This study searches 13 crystals that contain cadmium for a lattice thermal conductivity at 300 K of 6.6 W/(m K) within 0.5 W/(m K). Each candidate is evaluated in turn with PBEsol as implemented in the unnamed plane-wave code.

The candidates are listed below together with their Debye temperature, as obtained in earlier calculations.

| candidate | structure | elastic Debye temperature (K) |
|---|---|---|
| CdTe | zinc blende | 160.7 |
| Cd5Te4Se | R3m | 163.7 |
| CdO | wurtzite | 208.7 |
| CdSnAs2 | I-42d | 225.5 |
| Cd3TeSeS | Imm2 | 181.3 |
| Al4CdAs4S | R3m | 343.5 |
| Cd5TeSeS3 | R3m | 191.0 |
| Cd5Se4S | R3m | 188.5 |
| CdS | zinc blende | 219.6 |
| CdAg2GeTe4 | I-42m | 162.5 |
| ZnCdSe2 | P3m1 | 215.7 |
| ZnCd4Te3Se2 | R3m | 178.0 |
| ZnCd5Te4Se2 | P3m1 | 172.3 |

Among crystals that contain cadmium, previous calculations show that a higher Debye temperature generally accompanies a higher lattice thermal conductivity at 300 K. The selection is informed by this correlation. The first candidate, CdO, gives a lattice thermal conductivity at 300 K of 13.5 W/(m K). The result is above the target, so CdTe, with a lower Debye temperature of 160.7 K, is calculated next and gives 6.6 W/(m K). The target is reproduced within the tolerance, and this crystal is accordingly selected.